The task is to find which of 12 crystals that contain boron has a minimum direct gap of 4.1 eV, to within 0.3 eV. We work through the candidates one by one. The calculations use PBEsol in CP2K 2026.2. We already have the mean nearest-neighbour distance for each candidate from earlier calculations. Here they are.

```
candidate          mean nearest-neighbour distance (Å)
BN (wurtzite)                                     1.56
Al3B2P5 (R3m)                                     2.14
AlBN2 (P-4m2)                                     1.70
CaBPF10 (P-62m)                                   1.60
Ga2B3PN4 (Imm2)                                   1.77
Al5BN6 (P3m1)                                     1.81
ScGa2BP4 (Pm)                                     2.20
BSb (zinc blende)                                 2.29
Sc2B3N5 (R3m)                                     1.68
BaBPF10 (P-62m)                                   1.63
ScBO3 (R-3c)                                      1.54
B2SbAs (P-4m2)                                    2.15
```

Among crystals that contain boron, a larger mean nearest-neighbour distance mostly goes with a smaller minimum direct gap. This is known from earlier results. It guided my choice.

The first candidate is Ga2B3PN4. Its minimum direct gap comes out as 0.9 eV.

This is too low. So we pick a crystal with a smaller mean nearest-neighbour distance: ScBO3, with 1.54 Å. It gives 4.3 eV.

This is within the tolerance. So this crystal is the one, found after two runs.